Which of the crystals of space group P2/m has the electronic permittivity I want?

The aim is a crystal with an electronic permittivity of 4.805, within 0.200, chosen from 8 crystals of space group P2/m. Candidates are calculated one by one with PBEsol in the unnamed plane-wave code.

Earlier calculations give me the band gap for each candidate, as follows.

```
candidate  band gap (eV)
RbKBi2F8            4.63
RbNaBi2F8           4.48
CsRbBi2F8           4.58
Li2YSbSe4           1.03
AlGaCu2O4           1.44
LuYF6               6.94
ZrTi3O8             1.99
LuScF6              5.01
```

Within crystals of space group P2/m, earlier results point to a trend: the band gap and the electronic permittivity mostly move in opposite directions. I choose the next candidate with this in mind.

Starting with LuYF6, I get 2.451.

Too low, then. I move to RbKBi2F8, whose band gap is smaller at 4.63 eV, and get 2.722.

That is too low, so I turn to a crystal with a smaller band gap: ZrTi3O8, at 1.99 eV. It gives 7.165.

The result is too high. The next candidate should have a larger band gap, so I take RbNaBi2F8, with 4.48 eV, and obtain 2.735.

So the search finds nothing. My results, read together with the rule behind the search, put the wanted band gap between 1.99 eV and 4.48 eV, yet I have no untried candidate in that range. For reference, the closest value was the one for RbNaBi2F8, 2.735.